Which biaxial strain in the (001) plane gives Si (Ia-3) a volume per atom of 17.985 Å³, to a tolerance of 0.030 Å³? Runs with PBEsol in SIESTA settle the question. The available runs are limited to the settings -2.4, -1.6, -0.8 and 0 %.

The search begins at 0 %, which gives 18.177 Å³. The search has so far produced a value that is too high. Because stretching a crystal usually gives it more volume, it proceeds to -1.6 %, where the result is 17.786 Å³.

Drawing a straight line through the two latest results gives roughly -0.79 %. The run is made at -0.8 %, the nearest available, and returns 17.966 Å³. That result lies within the tolerance, and the search is complete.